### Finding the share of Al replaced by In that gives GaAlSb2 (R3m) a chosen mean nearest-neighbour distance

For GaAlSb2 (R3m), the task is to find the share of Al replaced by In at which the mean nearest-neighbour distance equals 2.6537 Å to within 0.0020 Å. The runs below are LDA calculations done in the unnamed code. The set of allowed settings is limited to 0, 25, 50, 75 and 100 %.

A first calculation at 0 % yields 2.6267 Å. The first run used a setting at one end of the range, and its value came out too low. Only settings on one side remain, so the next run uses 50 %. It gives 2.6443 Å.

From the last two runs, a linear estimate gives about 77 %. The run at 75 %, the nearest setting available, yields 2.6540 Å. That is close enough to 2.6537 Å, and no further runs are needed.